To find which of 9 crystals of two elements has a density of 12.1 g/cm³, within 0.4 g/cm³, we run BEEF-vdW calculations in VASP on one candidate at a time.

Here are the candidates with their known mean atomic mass:

\begin{tabular}{lr}
\hline
candidate & mean atomic mass (u) \\
\hline
SnO2 (rutile) & 50 \\
SnO2 (I-42d) & 50 \\
HfAu2 (I4/mmm) & 191 \\
Al2O3 (I4/mmm) & 20 \\
Si3P4 (P6\_3/m) & 30 \\
Ti3Ir (Pm-3n) & 84 \\
YAl (CsCl type) & 58 \\
TiO2 (I4\_1/amd) & 27 \\
SnO2 (P4\_2/nmc) & 50 \\
\hline
\end{tabular}

We can use a trend from earlier results: in crystals of two elements, a higher mean atomic mass usually comes with a higher density.

Candidate one is Si3P4, and its density is 2.3 g/cm³. Since the value is too low, the next candidate has a higher mean atomic mass: HfAu2 with 191 u, giving 16.7 g/cm³. Too high. We pick a crystal with a lower mean atomic mass, Ti3Ir (84 u), and get 8.8 g/cm³. Here the search finds nothing. Going by the results and by the rule that guided the search, the mean atomic mass of the wanted crystal should lie between 84 u and 191 u. No untried candidate has a mean atomic mass in that range. Of all results, the one for Ti3Ir came closest, at 8.8 g/cm³.